The longitudinal speed of sound of crystals that contain gallium and the choice of a suitable crystal

Using PET-OMat-S in UPET, the longitudinal speed of sound is calculated for one candidate after another, in order to find which of 12 crystals that contain gallium reaches 5.7 km/s within 0.1 km/s.

Already known for all candidates is the mean atomic mass, listed in the table below.

```
candidate           mean atomic mass (u)
Sc4GaInN6 (Pmmm)                    37.4
Ga4Ag2As2SeS3 (C2)                  68.3
AlGa6P4N3 (R3m)                     43.7
LaGa5Fe (P4/mmm)                    77.6
GaIn2Sb2As (Imm2)                  103.0
SrGaSi (Pmma)                       61.8
Al2Ga3Sb3P2 (Cm)                    69.0
GaIn3As4 (Amm2)                     89.2
HfZnGa (P-62m)                     104.5
Ga4In2AsN5 (Cm)                     54.5
Ga3AsPN (P3m1)                      54.8
AlGa2Sb2As (P3m1)                   80.8
```

Among crystals that contain gallium, the longitudinal speed of sound has in earlier results mostly fallen as the mean atomic mass rises, and the search is guided accordingly.

The search begins with Al2Ga3Sb3P2. Its longitudinal speed of sound is calculated to be 4.8 km/s.

Since the value is too low, a candidate with a lower mean atomic mass is chosen, namely Ga3AsPN (54.8 u). The calculation gives 5.3 km/s.

The last two results, joined by a straight line, point to a mean atomic mass of about 43.4 u. The nearest candidate left is AlGa6P4N3 (43.7 u), which gives 6.2 km/s.

A straight line through the last two results puts the target at a mean atomic mass of about 49.9 u. Of the crystals left, Ga4In2AsN5 comes nearest, with 54.5 u. It gives 5.7 km/s.

This crystal is therefore the one sought, and the search ends.